Which of 13 sheets that contain tellurium has a minimum direct gap within 0.05 eV of 1.17 eV? Candidates are calculated one by one with PBE+D3(BJ) in GPAW 26.7.0.

The table lists the mean nearest-neighbour distance of each candidate, taken from earlier calculations.

| candidate | form | mean nearest-neighbour distance (Å) |
|---|---|---|
| Ga5InTe6 | single layer | 2.5914 |
| ScInTe2S | single layer | 2.7511 |
| ZrHfTeO3 | 2 layers | 2.1798 |
| Sb2TeSeS | 3 layers | 2.8529 |
| W3TeS5 | single layer | 2.4442 |
| Bi2Te2S | 3 layers | 3.0063 |
| MoTe2 | parallel, Te over Te | 2.7125 |
| Bi2Sb4Te6Se3 | single layer | 2.9802 |
| GaTeCl | 3 layers | 2.3683 |
| PtTeS | single layer | 2.5317 |
| BiSbTe2S | parallel, Te over Te | 2.9240 |
| YBiTe3 | single layer | 3.0368 |
| CuTe2Cl | 3 layers | 2.4352 |

The candidates are sheets that contain tellurium. For such sheets that contain tellurium, earlier results link a larger mean nearest-neighbour distance with a smaller minimum direct gap in most cases. The choice relies on this link.

For the first candidate, GaTeCl, the minimum direct gap comes out as 2.23 eV. To bring the value down, BiSbTe2S is calculated next, with a larger mean nearest-neighbour distance of 2.9240 Å. It yields 0.47 eV. Fitting a straight line to the last two points gives a target mean nearest-neighbour distance near 2.7030 Å. MoTe2, with 2.7125 Å, is the nearest candidate left and gives 1.17 eV. After three runs, MoTe2 gives 1.17 eV and meets the target.